# Locating a prescribed formation energy within a set of crystals that contain tellurium

We seek a crystal with a formation energy of -1.2023 eV/atom, within 0.0500 eV/atom, among 12 crystals that contain tellurium. Each candidate is calculated in turn with rSCAN, using GPAW. The table below lists the candidates together with their mean atomic mass, which is already known.

```
candidate     structure  mean atomic mass (u)
Na2Zn3Te4         P-43m                  83.6
BiTe        zinc blende                 168.3
BiTe          rock salt                 168.3
Ba2MgTeO6         Fm-3m                  52.3
TlCuTe2           P-4m2                 130.8
SrAg2Te2          P-3m1                 111.7
Cd3Te2Se           P3m1                 111.9
K2Te       antifluorite                  68.6
ScCuTeS            Pmm2                  67.0
RbKTe      half-Heusler                  84.1
BiTe           P6_3/mmc                 168.3
GeSnTe2          P4/mmm                 111.6
```

Earlier results for crystals that contain tellurium show that a higher mean atomic mass mostly goes with a higher formation energy. This trend guides the choice of candidates.

First, BiTe (rock salt) is examined. Its formation energy is -0.0460 eV/atom. Since the result is too high, a candidate with a lower mean atomic mass is chosen. GeSnTe2 has a mean atomic mass of 111.6 u and gives -0.0890 eV/atom. The value exceeds the target, so the search moves to a lower mean atomic mass. The next candidate, Ba2MgTeO6, has 52.3 u. It yields -2.5412 eV/atom. The last two results define a straight line that meets the target at a mean atomic mass near 84.7 u. The candidate RbKTe, with 84.1 u, comes closest. The calculation gives -1.1681 eV/atom. This crystal is therefore the one sought, and the search ends.